Using PBE in the unnamed code, I look for the biaxial strain in the (100) plane at which the density of K2MnPI (Ima2) equals 2.687 g/cm³, within 0.006 g/cm³. I can only run the calculations at 0, +1, +2 and +3 %, so the answer must be picked from these settings.

At 0 %, the first result is 2.803 g/cm³. With the value too high, I look at what we know: stretching a crystal usually lowers its density. This points me to +1 %, and that run gives 2.764 g/cm³.

A straight line through the last two runs reaches the target at about +3.0 %. The nearest setting available is +3 %, and it gives 2.689 g/cm³. That is close enough to 2.687 g/cm³, and the search ends.